**Which thickness of a film with (110) faces brings LiAl (Fd-3m) to the target mean nearest-neighbour distance?**

This part looks for the thickness of a film with (110) faces that gives LiAl (Fd-3m) a mean nearest-neighbour distance of 2.6925 Å, within 0.0009 Å. All runs use r2SCAN+D3(BJ) in the unnamed plane-wave code. Calculations are only available at the following settings: 6.7, 11.2, 15.7 and 20.2 Å.

To begin with, we calculate at 20.2 Å and get 2.7037 Å.
A first run at the outermost setting gave a value that was too high. The only way to go from there is toward the other end, so we tried 11.2 Å next and got 2.6923 Å.
This is close enough to the target of 2.6925 Å, and the search ends after two runs.